Among 13 crystals that contain tin, we are looking for one whose band gap is 2.39 eV, to within 0.20 eV. Each candidate is calculated in turn with GLLB-SC in GPAW 26.7.0. All calculations start from crystal structures relaxed with PBEsol.

For every candidate, the mean atomic mass is known in advance and listed below.

```
candidate         mean atomic mass (u)
TiSnO4 (P6_3)                       38
Ge3SnO8 (Cmmm)                      39
Zr3SnC4 (P-43m)                     55
TiSnO4 (Pmma)                       38
Si3SnC4 (Amm2)                      31
Si3GeSn2 (I-4m2)                    66
Si3GeSn2N8 (R3m)                    36
GeSnO4 (Cmmm)                       43
Ti2SnO6 (C222)                      34
AlInSn2O6 (R3)                      48
Hf3SnSe8 (P-4)                     107
Ti3SnSe8 (P-4)                      75
SnPbTeSe (R3m)                     133
```

For crystals that contain tin, earlier results point to an opposite trend: a higher mean atomic mass mostly means a smaller band gap. That trend guides our choice.

1. The first candidate is Ti3SnSe8, and its band gap comes out at 1.74 eV.
2. We are too low, which points to a crystal with a lower mean atomic mass. With 66 u, Si3GeSn2 fits, and it gives 0.57 eV.
3. Here the rule of thumb did not hold, since Si3GeSn2 moved the result away from the target. The mean atomic mass is only part of the picture, and the search continues. We are too low, which points to a crystal with a lower mean atomic mass. With 38 u, TiSnO4 (P6_3) fits, and it gives 6.85 eV.
4. A linear estimate from the last two results suggests a mean atomic mass of roughly 58 u. Zr3SnC4, with 55 u, is the nearest candidate left, and its result is 1.21 eV.
5. A straight line through the last two results puts the target at a mean atomic mass of about 51 u. Of the candidates left, AlInSn2O6 comes nearest (48 u), and it gives 2.29 eV.

This crystal matches the target of 2.39 eV, so the search ends after five runs.